Finding the biaxial strain in the (001) plane that gives Ta2Co (I4/mcm) the strain normal to the plane we want

For Ta2Co (I4/mcm), we look for the biaxial strain in the (001) plane that brings the strain normal to the plane to 2.49 %, within 0.20 %. Each run uses SevenNet-l3i5 in SevenNet. The settings we can actually compute are -2, -1, +1 and +2 %, and that is the full list.

We begin with +1 %, which gives −1.13 %.

Right now we are too low. Here the physics helps: a crystal that is stretched in a plane usually gets thinner across it. That points us to −2 %, which gives 2.45 %.

This one lands close enough to 2.49 %, inside the tolerance, and the search ends.